**Finding the share of P replaced by Sb that gives ZnSnP2 (I-42d) a chosen density**

The question here is at which share of P replaced by Sb the density of ZnSnP2 (I-42d) reaches 4.70 g/cm³, within 0.06 g/cm³. I answered it with LDA calculations in CP2K. Results can be computed for 0, 25, 50, 75 and 100 %, but not for any other setting.

The first calculation is at 75 %. The result is 5.73 g/cm³. This is too high. One result is not enough to tell which way to change the setting. I therefore tried 100 %, which gives 5.90 g/cm³. The last step went the wrong way. So the next run is at 50 %, on the other side. It gives 5.49 g/cm³. The last change helped, but the target is still not met. The next setting, 25 %, goes further in the same direction. It gives 5.15 g/cm³. The value moved toward the target, but it did not reach it. So I went further, to 0 %. The result is 4.72 g/cm³. The target of 4.70 g/cm³ is met within the tolerance. The search took five runs.